## Matching a target minimum direct gap within crystals that contain tellurium

To find a minimum direct gap of 0.785 eV within 0.060 eV among 14 crystals that contain tellurium, candidates are calculated one at a time with r2SCAN in GPAW 26.7.0.

The mean atomic mass of each candidate is already known:

| candidate | mean atomic mass (u) |
|---|---|
| MgZnCd2Te4 (Pm) | 103 |
| ZnCd2Te3 (I-4m2) | 112 |
| Mg2GaCuTe4 (I-42m) | 87 |
| Mg2ZnCd3Te6 (C222) | 101 |
| Zn2CdHg3Te6 (Cm) | 134 |
| TlAgTe (Pnma) | 147 |
| Pb4TeSeS2 (I-4m2) | 137 |
| KTeCN (Pbcm) | 48 |
| Ge2PbTe2Se (Cm) | 114 |
| LiAlTe2 (P3m1) | 72 |
| Ga4TeSeS2 (Fmm2) | 69 |
| Sc2Ge2Te4S (Cm) | 86 |
| HgCdTe2 (P3m1) | 142 |
| Ag2HgSiTe4 (I-42m) | 119 |

Since earlier results for crystals that contain tellurium show that a higher mean atomic mass mostly goes with a smaller minimum direct gap, the choice follows this trend. We start with Ag2HgSiTe4, whose minimum direct gap comes out as 0.238 eV. A lower mean atomic mass should raise the result, so MgZnCd2Te4 (103 u) is calculated next, giving 1.492 eV. From the last two results, a straight line suggests a mean atomic mass of about 112 u. ZnCd2Te3, with 112 u, is nearest among the rest and gives 1.287 eV. Being too high, the result calls for a higher mean atomic mass. Ge2PbTe2Se, with 114 u, gives 0.801 eV. This is the crystal sought, and the search ends.